Screening crystals of space group Pmmn by transverse speed of sound

Among 10 crystals of space group Pmmn, one with a transverse speed of sound of 3.3 km/s, within 0.1 km/s, was sought. Candidates were calculated one after another with r2SCAN in the unnamed plane-wave code. The table below records the volume per atom of each candidate, taken from earlier calculations.

```
candidate  volume per atom (Å³)
ScZrN2                     11.7
VNi4Mo                     11.6
InBi                       29.9
CuIr                       13.2
Nb2O5                      14.0
V2O5                       12.7
NiSi                       11.3
Ta2O5                      13.8
HfTiN2                     10.7
VPdPt                      14.3
```

For crystals of space group Pmmn, earlier results indicated that the transverse speed of sound was mostly lower when the volume per atom was larger. Candidates were picked on that basis.

The search began with NiSi, which gave 3.5 km/s.

Too high. A larger volume per atom was sought, and V2O5, at 12.7 Å³, gave 3.2 km/s.

It matched 3.3 km/s within the tolerance, which identified it as the crystal looked for. The search took two runs.